## Matching a wanted band gap within a set of crystals that contain bismuth

Which of 10 crystals that contain bismuth has a band gap of 2.422 eV, within 0.090 eV? The band gap is calculated for one candidate at a time, with r2SCAN in GPAW. These calculations start from structures relaxed with a different method, PBE. For each candidate, the known mean atomic mass is shown in the table.

| candidate | structure | mean atomic mass (u) |
|---|---|---|
| InBiO3 | R32 | 74 |
| TlBiTeSe | C2/m | 155 |
| AlGaBi2 | P3m1 | 129 |
| LaBi | rock salt | 174 |
| AlBi3O6 | R3 | 75 |
| GaBi | zinc blende | 139 |
| Li3Bi | P6_3/mmc | 57 |
| K4ZnBiAs | R3m | 72 |
| TlBiSeS | C2/m | 131 |
| LiHf2BiO6 | P4/mmm | 67 |

Among crystals that contain bismuth, a higher mean atomic mass mostly goes with a smaller band gap. This follows from earlier results and guides the search. The search begins with AlGaBi2. Its band gap is 0.000 eV. Since the value is too low, we move to a lower mean atomic mass. The candidate is LiHf2BiO6 (67 u), which gives 2.371 eV. This crystal meets the target. The search took two runs.